# Locating a prescribed density of states near the Fermi level among crystals that contain phosphorus

Among 9 crystals that contain phosphorus, a crystal is sought whose density of states near the Fermi level lies within 0.010 states/eV per atom of 0.271 states/eV per atom. The density of states near the Fermi level is obtained candidate by candidate from PBEsol+SOC calculations in GPAW. The geometries were not relaxed in the present calculations. They had been relaxed earlier with r2SCAN. The mean atomic mass of each candidate is already known and is listed in the following table.

| candidate | mean atomic mass (u) |
|---|---|
| Ca2LaPC (P4mm) | 52 |
| TaVWP3 (Cm) | 85 |
| InBP2 (P-3m1) | 47 |
| Ga4PN3 (P3m1) | 44 |
| TaReWP3 (Cm) | 107 |
| TaWMoP3 (Cm) | 92 |
| ScP2S4I (P4/mmm) | 45 |
| NbP (WC type) | 62 |
| TaNbWP3 (Cm) | 92 |

The choice among the candidates draws on earlier results for crystals that contain phosphorus, in which those with a higher mean atomic mass mostly also have a higher density of states near the Fermi level.

The first candidate is Ca2LaPC, whose density of states near the Fermi level comes out as 0.087 states/eV per atom. As the value is too low, the search moved to a higher mean atomic mass, taking TaVWP3 (85 u). The outcome was 0.423 states/eV per atom. A straight line through the last two results places the target at a mean atomic mass of about 70 u. Of the remaining candidates, NbP comes nearest, at 62 u, and it gave 0.307 states/eV per atom. The search is complete, and it has not produced a match. Taking the results to date and the guiding rule into account, the mean atomic mass of the wanted crystal should be between 52 u and 62 u. The untried candidates do not include any with a value in that interval. The closest result obtained was 0.307 states/eV per atom, for NbP.